### Finding the biaxial strain in the (0001) plane that gives Y2C (R-3m) the wanted mean nearest-neighbour distance

The question is at which biaxial strain in the (0001) plane the mean nearest-neighbour distance of Y2C (R-3m) reaches 2.442 Å, within 0.002 Å. I answer it with r2SCAN calculations in the unnamed code. Only the following settings can be run: -3, -2, -1 and 0 %.

The first run, at 0 %, gives 2.485 Å. The value so far is too high. Since stretching a crystal usually moves its atoms apart, I moved to -1 %, which gave 2.471 Å. A straight line through the last two runs reaches the target at about -3.1 %. The nearest available setting is -3 %, which gives 2.442 Å. That is within tolerance, so I stopped there.